**Selection of crystals of four elements by effective hole mass**

The aim was to find which of 11 crystals of four elements had an effective hole mass of 1.27 mₑ, within 0.04 mₑ. The effective hole mass was calculated for one candidate at a time with PBEsol in VASP 6.6.1.

The minimum direct gap of each candidate was known from earlier calculations and is listed below.

| candidate | structure | minimum direct gap (eV) |
|---|---|---|
| MgZnSi2N4 | P2_1 | 4.0 |
| BaTi2PbO6 | I4mm | 2.0 |
| Cs2CaV4O12 | P4/mmm | 2.4 |
| ZrSi2GeO8 | Cmm2 | 2.4 |
| NaYBr2Cl2 | R3m | 3.8 |
| Zn2Cd2SeS3 | Cm | 1.2 |
| LiTi2BiO6 | R3 | 2.8 |
| ScAl2InS6 | R3 | 2.1 |
| Hf2GeSnO8 | Cmm2 | 2.5 |
| LaLuAl2O6 | Pm | 2.3 |
| Sr4ZrTi3O12 | Pmmm | 2.1 |

For crystals of four elements, earlier results indicated that the effective hole mass is mostly larger where the minimum direct gap is larger. This was used to pick candidates.

1. The search began with NaYBr2Cl2, whose effective hole mass came out as 0.92 mₑ.
2. Being too low, this pointed to a crystal with a larger minimum direct gap. The choice was MgZnSi2N4, with 4.0 eV, and it gave 1.29 mₑ.

The search ended here, since this crystal was the one being looked for.